For Rb2Se (antifluorite), the biaxial strain in the (110) plane is varied until the calculated volume per atom equals 44.0 Å³ within 0.1 Å³. All runs use PET-MAD-S 1.6 in UPET. Calculations are available only at the settings 0, +0.8, +1.6 and +2.4 %.

Starting at +0.8 %, the calculation produces 43.6 Å³. The value so far is too low. Since stretching a crystal usually gives it more volume, the next run used +2.4 %, which gave 44.5 Å³. From the last two runs, a linear estimate puts the target at roughly +1.51 %. At +1.6 %, the nearest setting available, the result is 44.0 Å³. The result falls within the tolerance, which ends the search after three runs.

The complete sequence of runs is shown in the table that follows, from first to last.

```
strain (%)  volume per atom (Å³)
0.8                         43.6
2.4                         44.5
1.6                         44.0
```